Target: an effective hole mass of 0.275 mₑ for GaInS2 (R3m), within 0.006 mₑ. The biaxial strain in the (0001) plane is varied in PBE+D3(BJ) runs with GPAW. Settings are limited to -2, -1, 0, +1 and +2 %.

At 0 %, the first run gives 0.303 mₑ. That is too high, and one run does not show which way to go, so a second run follows at +1 %: 0.275 mₑ. That is close enough to the target of 0.275 mₑ, and the search stops after two runs.